We now use DFTB+ 25.1 and non-SCC DFTB to find out at what strain along [100] under uniaxial stress the transverse strain of SiO2 (rutile) comes to 0.9 %, allowing a tolerance of 0.1 %. Each calculation has to use one of the settings listed here: -3, -1.5, +1.5 and +3 %.

We begin at +3 %, which gives -1.0 %. With the value currently too low, we can use the fact that a crystal that is stretched in one direction usually shrinks across it. This points us to +1.5 %, which gives -0.5 %. The last two runs define a straight line, which crosses the target near -2.7 %. The closest setting on offer is -3 %. It gives 0.9 %. That falls within the tolerance, and the search is complete.